Search over share of Zn replaced by Be for a target volume per atom in ZnSe (zinc blende)

This search fixes the share of Zn replaced by Be for which ZnSe (zinc blende) reaches a volume per atom of 16.85 Å³, give or take 0.30 Å³. Calculations: r2SCAN+D3(BJ), the unnamed code. We can run the calculations only at 0, 25, 50, 75 and 100 %.

At 0 % the calculation returns 22.36 Å³. The value from the first run, at an end of the range, is too high. The search therefore continues on the remaining side with 50 %, and the result is 19.54 Å³. The linear estimate from the last two runs points to 98 %. We run at 100 %, the closest setting we have, and get 16.90 Å³. That lies close enough to 16.85 Å³, and the search ends after three runs.